Consider 12 crystals that contain silicon. Using HSE06@PBE in GPAW 26.7.0, we calculate the minimum direct gap candidate by candidate until one reaches 6.349 eV within 0.200 eV. Before these calculations, the structures were relaxed with PBEsol, a different method.

Before any calculation, the mean atomic mass of all candidates is known. It is listed below.

| candidate | mean atomic mass (u) |
|---|---|
| Si7SnC8 (Pm) | 25.7 |
| LiSiNO (Pca2_1) | 16.3 |
| MgAg2SiTe4 (I-4) | 97.3 |
| Si2SnC3 (P3m1) | 35.2 |
| ZrSiO4 (Cmmm) | 30.6 |
| HfSiSn2O8 (Cmmm) | 47.7 |
| Cd4SiSnO8 (I-4) | 51.7 |
| Si3P4 (P31c) | 29.7 |
| ZrSiGe2O8 (C2) | 32.7 |
| SiGeSn2O8 (Immm) | 38.8 |
| Si5Sn3 (Cm) | 62.1 |
| Mg2SiO4 (Pbam) | 20.1 |

Earlier results for crystals that contain silicon show that mean atomic mass and minimum direct gap mostly move in opposite directions, so that a higher mean atomic mass tends to go with a smaller value of minimum direct gap. We use this to guide the choice among the candidates. First we calculate HfSiSn2O8 and obtain a minimum direct gap of 4.072 eV. Since the result is too low, we choose Si7SnC8, whose mean atomic mass of 25.7 u is lower. The calculation gives 2.539 eV. The result for Si7SnC8 moved away from the target, against the rule of thumb, so the mean atomic mass is not all that counts. We continue the search. We are below the target and therefore move to a lower mean atomic mass. For LiSiNO, at 16.3 u, we find 7.068 eV. A linear estimate from the last two points places the target at a mean atomic mass of roughly 17.8 u. We therefore take Mg2SiO4 (20.1 u), the nearest of those left, and obtain 6.474 eV. With this result the search ends, since the crystal matches the target of 6.349 eV.